# Finding the strain along [010] under uniaxial stress that gives AlGa2N3 (Imm2) the wanted density

Here we search for the strain along [010] under uniaxial stress at which the density of AlGa2N3 (Imm2) equals 5.10 g/cm³ to within 0.01 g/cm³, using PET-OMat-S in UPET 0.3.1. Calculations are only available at the following settings: -1, 0, +1 and +2 %.

The starting point is 0 %, with a result of 5.07 g/cm³.
The value so far is too low. Since stretching a crystal usually lowers its density, the next setting to try is -1 %, which gave 5.10 g/cm³.
That is inside the tolerance for a target of 5.10 g/cm³, so we stop after two runs.